This search asks which biaxial strain in the (001) plane gives MgAl2O4 (spinel) a mean nearest-neighbour distance of 1.883 Å, to within 0.002 Å. Each step is a PBEsol calculation in VASP 6.6.1. Only the settings -4.5, -3, -1.5 and 0 % are available for calculation.

A first calculation at 0 % yields 1.926 Å.

The value so far is too high. Since stretching a crystal usually moves its atoms apart, the next run moves to -3 %, which gives 1.897 Å.

Fitting a straight line to the last two runs, we expect the target at about -4.4 %. The run at -4.5 %, the nearest setting, returns 1.883 Å.

This one is within the tolerance, and the search finishes.

The table below lists every run described above, in the order we carried them out.

| strain (%) | mean nearest-neighbour distance (Å) |
|---|---|
| 0 | 1.926 |
| -3 | 1.897 |
| -4.5 | 1.883 |